Which of 8 sheets that contain hafnium has an ionisation energy of 6.17 eV, within 0.04 eV? The ionisation energy is calculated with r2SCAN+D3(BJ) in VASP, one candidate at a time.

Mean nearest-neighbour distance for each candidate, from earlier calculations:

<table>
<tr><th>candidate</th><th>form</th><th>mean nearest-neighbour distance (Å)</th></tr>
<tr><td>Zr2HfTiSe8</td><td>2 layers</td><td>2.63</td></tr>
<tr><td>HfSn2Se5S</td><td>2 layers</td><td>2.65</td></tr>
<tr><td>HfPtS4</td><td>single layer</td><td>2.44</td></tr>
<tr><td>ZrHf4S10</td><td>2 layers</td><td>2.54</td></tr>
<tr><td>ZrHf2Se2S4</td><td>single layer</td><td>2.57</td></tr>
<tr><td>ZrHf2Te2S4</td><td>2 layers</td><td>2.61</td></tr>
<tr><td>ZrHfS4</td><td>2 layers</td><td>2.54</td></tr>
<tr><td>Hf3Te2Se3S</td><td>single layer</td><td>2.67</td></tr>
</table>

Guide for the search: among sheets that contain hafnium, the mean nearest-neighbour distance and the ionisation energy have mostly moved in opposite directions in earlier results, a larger mean nearest-neighbour distance going with a lower ionisation energy.

The first crystal calculated is Zr2HfTiSe8, giving 5.76 eV. That is below the target. Moved to a smaller mean nearest-neighbour distance with ZrHfS4, at 2.54 Å. Result: 6.72 eV. The value is too high, so the next pick has a larger mean nearest-neighbour distance. ZrHf2Te2S4, with 2.61 Å, gives 5.78 eV. The last two results, joined by a straight line, meet the target at a mean nearest-neighbour distance of about 2.58 Å. Of the remaining crystals, ZrHf2Se2S4 (2.57 Å) is closest. It gives 6.31 eV. Search closed without a match. Going by the results so far and the rule used to guide the search, the crystal sought should have a mean nearest-neighbour distance between 2.57 Å and 2.61 Å, but none of the untried candidates falls in that range. Closest result: ZrHf2Se2S4, at 6.31 eV.